### Locating a target change in volume per atom among point defects in crystals that contain cerium

Among 8 point defects in crystals that contain cerium, one with a change in volume per atom of 2.45 % to within 0.20 % is sought. Each candidate in turn is calculated with PBEsol in the unnamed code. Earlier calculations give the distance to the site's neighbours of each candidate, as listed below.

| candidate | crystal structure | defect | mean distance to neighbours (Å) |
|---|---|---|---|
| Ce2YO3 | P-3m1 | Gd-doped, cell of 24 atoms | 2.389 |
| RbCeSeO | Pmm2 | 25% As, +1.2% biaxial strain in the (001) plane | 2.834 |
| Ce2ZrS6 | P-3m1 | La-doped, cell of 36 atoms | 2.906 |
| CePd2Si2 | I4/mmm | Ga-doped, −1.6% biaxial strain in the (001) plane, cell of 25 atoms | 2.489 |
| CeCo2Si2 | I4/mmm | Ba-doped, cell of 25 atoms | 3.131 |
| CeCu2SiGe | I4mm | 25% Ni | 2.342 |
| CeRu2Si2 | I4/mmm | 10% Ni | 2.423 |
| CeAs | rock salt | 6.25% Zr | 2.828 |

Since earlier results for point defects in crystals that contain cerium mostly pair a larger distance to the site's neighbours with a larger change in volume per atom, the candidates are chosen accordingly.

CeAs with 6.25% Zr is taken first, with a result of −1.72 %. Too low a result calls for a larger distance to the site's neighbours. The choice falls on Ba-doped CeCo2Si2, whose distance to the site's neighbours is 3.131 Å, and it gives 2.96 %. Since the value is too high, La-doped Ce2ZrS6 is chosen next for its smaller distance to the site's neighbours of 2.906 Å. It yields 0.68 %. After three runs, the search closes without a crystal of the required kind. The rule applied throughout, together with the values obtained, points to a distance to the site's neighbours between 2.906 Å and 3.131 Å, yet no remaining candidate lies in that range. Of the computed crystals, Ba-doped CeCo2Si2 comes nearest, with 2.96 %.